This section looks for a band gap of 0.260 eV among 8 crystals that contain gallium, with a tolerance of 0.050 eV. Calculations use PBE in VASP 6.6.1 and are done one by one. Relaxation of the structures was done earlier with r2SCAN, not with the method used here. The candidates and their known mean atomic mass are listed here.

| candidate | mean atomic mass (u) |
|---|---|
| Ga2In2Te3Se (Pmm2) | 103.86 |
| GaAs (wurtzite) | 72.32 |
| AlGaIn2Sb2As2 (P-4m2) | 89.96 |
| GaCuRe2 (P4/mmm) | 126.42 |
| Sc3Ga2InN6 (Cm) | 39.43 |
| AlGa2In3Sb6 (Cm) | 103.45 |
| Sr2TaGaO6 (I4/m) | 52.19 |
| Y2Sc2Ga2InN7 (Imm2) | 44.29 |

Earlier results for crystals that contain gallium show that those with a higher mean atomic mass mostly have a smaller band gap. This guides the choice.

First candidate: Y2Sc2Ga2InN7. Result: 1.127 eV.

Too high. Next is GaAs, whose mean atomic mass is higher at 72.32 u. The result is 0.466 eV.

Linear estimate: a mean atomic mass of about 81.06 u. Nearest candidate left: AlGaIn2Sb2As2, with 89.96 u. Result: 0.000 eV.

The search stopped after three runs. According to the results and the search rule, the wanted mean atomic mass lies between 72.32 u and 89.96 u. No untried candidate has a mean atomic mass in this range. The closest result was 0.466 eV, for GaAs.